The study seeks the strain along [0001] under uniaxial stress at which MgZnO2 (P3m1) has a mean nearest-neighbour distance of 1.9754 Å, within 0.0006 Å. We run r2SCAN in VASP to find it. Runs are available at 0, +1.5, +3 and +4.5 % and at no other setting.

We start at 0 % and obtain 1.9713 Å. It is known that stretching a crystal usually moves its atoms apart. As the present result is too low, the search continues with +3 % and finds 1.9765 Å. Because 0 % and +3 % give values on either side of the target, we calculate at +1.5 %, between them. It gives 1.9737 Å. Settings +1.5 % and +3 % are neighbours, and their results enclose the target of 1.9754 Å. Neither result lies within the tolerance, so the search stops without a match. The nearest result belongs to +3 % (1.9765 Å), and a straight line between the two reaches 1.9754 Å at roughly +2.4 %.